### Finding the pressure that gives NaZn2TlF6 (Pmm2) its wanted lattice parameter a

The task: find the pressure that gives NaZn2TlF6 (Pmm2) a lattice parameter a of 3.967 Å, within 0.006 Å. We use PBEsol in VASP. Only the settings 0, 2.5, 5 and 7.5 GPa are available for a run, and the search stays within them.

The first run, at 0 GPa, gives 4.058 Å. At this point the value is too high. The next run uses 5 GPa, because pressure usually shortens the lattice parameters, and it gives 3.983 Å. Still not far enough, so the search moves further to 7.5 GPa, which gives 3.953 Å. The search ends without a setting that fits. The results for the neighbours 5 GPa and 7.5 GPa enclose the target of 3.967 Å, but each misses it by more than the tolerance. The best available choice is 7.5 GPa, which gives 3.953 Å, while a straight line between the two points reaches 3.967 Å at about 6.3 GPa.